For HfMoSi2C4 (P3m1), the aim is a mean nearest-neighbour distance of 1.948 Å, within 0.001 Å, and the quantity to be varied is the biaxial strain in the (0001) plane. The calculations were carried out at the PBE level in the unnamed code. Calculations are, however, available only at -3, -2, -1 and 0 %, so the answer must be drawn from these settings alone.

We begin at 0 %, which gives 1.952 Å. -2 % is the setting taken next. The reasoning is straightforward: the value is at present too high, and stretching a crystal usually moves its atoms apart. At -2 % the calculation gives 1.945 Å. A straight line through the last two runs reaches the target at about -1.1 %. The nearest available setting is -1 %, which gives 1.948 Å. With the target met to within the tolerance, nothing further is required.